Tuning the maximum gap near the Fermi level of CaCl2 (Pnnm) by share of Cl replaced by S

Target: a maximum gap near the Fermi level of 3.814 eV for CaCl2 (Pnnm), within 0.100 eV. Calculations with PBEsol in VASP search over share of Cl replaced by S. The search is limited to runs at 0, 6.25, 12.5 and 25 %.

Starting at 12.5 % gives 3.520 eV.

This is below the target. To find the direction, a second run follows at 0 %, giving 5.378 eV.

One side of the target is at 0 %, the other at 12.5 %. The run at 6.25 %, between them, gives 3.805 eV.

That is close enough to 3.814 eV, within tolerance, so no further run is made.

Table of runs, in order of execution:

```
share replaced (%)  max. gap near the Fermi level (eV)
12.5                                             3.520
0                                                5.378
6.25                                             3.805
```